# A numerical search through crystals that contain tantalum for a wanted effective electron mass

I want to find, among 9 crystals that contain tantalum, one with an effective electron mass of 3.3 mₑ, within 0.1 mₑ. I compute the candidates one after another with r2SCAN in VASP. Before starting, I collect the known minimum direct gap of each candidate from earlier calculations in a table.

```
candidate  structure  minimum direct gap (eV)
Ta3SbN4O4         Cm                      2.8
TaBi2AsO8       P2/c                      4.1
Ba2TaAlO6      Fm-3m                      4.1
RbTaN2          R-3m                      2.1
Ta2Nb4S15         Cm                      0.7
K3TaO8         I-42m                      4.0
Mg2ScTaO6     P4/mmm                      2.4
TaIrO4        P2_1/c                      1.1
Lu2TaNbO8         C2                      4.3
```

Guide for the search: among crystals that contain tantalum, earlier results show that a larger minimum direct gap mostly comes with a larger effective electron mass.

The first candidate is RbTaN2, which gives 0.5 mₑ. The last value is too low. I continue with Lu2TaNbO8, whose minimum direct gap of 4.3 eV is larger, and get 3.3 mₑ. That matches the target of 3.3 mₑ within the tolerance, and I stop after two runs.